The task is to find the pressure giving Zn3GaInO6 (R3m) a mean nearest-neighbour distance of 1.9731 Å, to within 0.0040 Å. Runs are done with PBE in SIESTA. At present, runs can be done only at 0, 5, 10 and 15 GPa.

Starting at 0 GPa gives 2.0026 Å. So far the result is too high, and pressure usually brings the atoms closer together. The search therefore moves to 5 GPa, giving 1.9813 Å. The change went the right way but not far enough. Moving on to 10 GPa gives 1.9634 Å. The search ends without a match. Between the neighbouring settings 5 GPa and 10 GPa the result crosses 1.9731 Å, but neither falls within tolerance. 5 GPa comes closest, with 1.9813 Å, and a straight line between the two gives about 7.3 GPa.